The question here is at which share of Os replaced by Co the transverse speed of sound of AlOs (CsCl type) reaches 4.03 km/s, within 0.07 km/s. It is answered with PBEsol calculations in VASP. For this question the available runs cover 0, 25, 50, 75 and 100 % only.

A first calculation at 0 % returns 3.11 km/s.

The opening run sat at the end of the available range and fell short of the target. Only one direction is left to try, so 50 % follows, with a result of 3.47 km/s.

The direction is right but the distance too short. At 75 %, further along, the value comes out at 4.01 km/s.

This meets the target of 4.03 km/s within the tolerance, and the search is complete.